Which of 10 crystals that contain silicon has a band gap of 5.668 eV, within 0.200 eV? The band gap is calculated with PBE+D2 in Quantum ESPRESSO 7.5, one candidate at a time. Before the search, we gather the mean nearest-neighbour distance of each candidate from earlier calculations into a table.

```
candidate    structure  mean nearest-neighbour distance (Å)
Si2GeC           P-4m2                               2.0636
SiO2          fluorite                               1.9727
MoSi2           P6/mmm                               2.5081
MoSi2         fluorite                               2.5042
SiO2            P3_221                               1.6232
ZrSi          P6_3/mmc                               2.6237
ZnSiN2            P3m1                               1.7853
SiGe       zinc blende                               2.3857
SiO2              Ima2                               1.6198
Si4GeC3          P-43m                               1.9903
```

For crystals that contain silicon, earlier results suggest that the band gap tends to be smaller when the mean nearest-neighbour distance is larger. We let this guide the search. For the first candidate, SiGe, we obtain a band gap of 0.538 eV. The result is below the target. The next candidate should have a smaller mean nearest-neighbour distance, so we take SiO2 (Ima2) (1.6198 Å) and obtain 5.696 eV. This crystal meets the requirement, and we stop here after two runs.